The aim is to find the biaxial strain in the (11-20) plane at which TiSiC2 (P6_3mc) has a strain normal to the plane of -0.73 %, to within 0.09 %. Each trial setting is calculated with PET-MAD-S 1.6+D3(BJ) using UPET 0.3.1. Runs are available at -1.6, -0.8, +0.8 and +1.6 % and at no other settings.

Starting at -1.6 %, we get a result of 1.01 %. The value obtained so far is too high. Since a crystal that is stretched in a plane usually gets thinner across it, the next run uses -0.8 %, which gives 0.46 %. Drawing a straight line through the last two points puts the target near +0.93 %. We run the closest available setting, +0.8 %, and obtain -0.41 %. At +1.6 %, the available setting closest to the linear estimate of +1.39 % from the last two runs, the result is -0.76 %. With this result inside the tolerance, we stop after four runs.